# Finding the share of Be replaced by Mn at which BeSe (zinc blende) has a desired net spin moment per atom

Using GPAW 26.7.0 with PBEsol, we searched for the share of Be replaced by Mn that brought the net spin moment per atom of BeSe (zinc blende) to 0.6 μB, within a tolerance of 0.1 μB. Structural relaxation had been performed beforehand with r2SCAN. Only the settings 25, 50, 75 and 100 % were available for the calculations.

The search began at 100 %, which gave 2.5 μB. An extreme setting was used first, and its result was too high. This left settings on one side only. Of these, 50 % was calculated next, with a result of 1.2 μB.

Drawing a straight line through the last two points gave an estimate of about 27 %. The nearest available setting was 25 %, which gave 0.6 μB. With this value within the tolerance, the search ended.

Each run reported above appears in the table below, listed in the order in which it was made.

| share replaced (%) | net moment per atom (μB) |
|---|---|
| 100 | 2.5 |
| 50 | 1.2 |
| 25 | 0.6 |